# The estimated Vickers hardness of crystals that contain antimony: looking for a match

Using PBE in CP2K, we calculate the estimated Vickers hardness of 12 crystals that contain antimony, one at a time, until we find one at 5.7 GPa within 0.1 GPa. Earlier calculations provide the formation energy of every candidate, as listed here.

```
candidate      structure  formation energy (eV/atom)
AlIn3Sb2P2           R3m                     -0.1406
GaAlSb2             P3m1                     -0.1584
Al4SbAs3            Pmm2                     -0.4022
Al3In2SbAs4           Cm                     -0.3367
Al3SbAs2            Imm2                     -0.3827
InAlSb2             P3m1                     -0.1416
Al3SbAs2           I-4m2                     -0.3686
Al4SbAs3           P-43m                     -0.3963
InSb         zinc blende                     -0.1447
Al2In2Sb3As         Cmm2                     -0.1872
AlGaSbAs            Pmm2                     -0.2769
Al2InSbP2           P3m1                     -0.3361
```

Among crystals that contain antimony, a higher formation energy usually goes with a lower estimated Vickers hardness, according to earlier results. This helps us decide which candidate to try next.

Our first calculation is for AlGaSbAs, with a result of 5.1 GPa.

Too low. The next candidate should have a lower formation energy, so we pick Al3In2SbAs4, with -0.3367 eV/atom, and get 4.8 GPa.

Al3In2SbAs4 did not behave as the rule of thumb suggested: its result moved away from the target. So the formation energy is not the whole story, and we keep searching. We are too low, which points to a crystal with a lower formation energy. With -0.4022 eV/atom, Al4SbAs3 (Pmm2) fits, and it gives 5.7 GPa.

That makes this crystal the one we wanted, and the search is done.